The thickness of a film with (010) faces at which the work function of YCoC2 (Amm2) reaches 4.071 eV, within 0.008 eV, was determined by calculations with PBE in VASP. Calculations are restricted to the settings 4.5, 6.8, 9 and 11.3 Å, and no others can be run.

The first run, at 9 Å, gave 4.112 eV.

Too high a value was obtained, and one run does not show which way to go. A second run at 6.8 Å gave 4.076 eV.

With this result the target of 4.071 eV is reached within the tolerance, and the search was ended after two runs.